We searched for the biaxial strain in the (0001) plane that brings the density of Ti2PBr (P-6m2) to 5.315 g/cm³ within 0.007 g/cm³, calculating each setting with PET-OMAD-S in UPET. Calculations are available only at -1, 0, +1 and +2 %, so the answer is limited to these settings.

The search began at 0 %, where the value is 5.270 g/cm³. So far the result is too low. Because stretching a crystal usually lowers its density, the search continued with -1 % and obtained 5.316 g/cm³. This lies within the tolerance around the target of 5.315 g/cm³, so the search ends after two runs.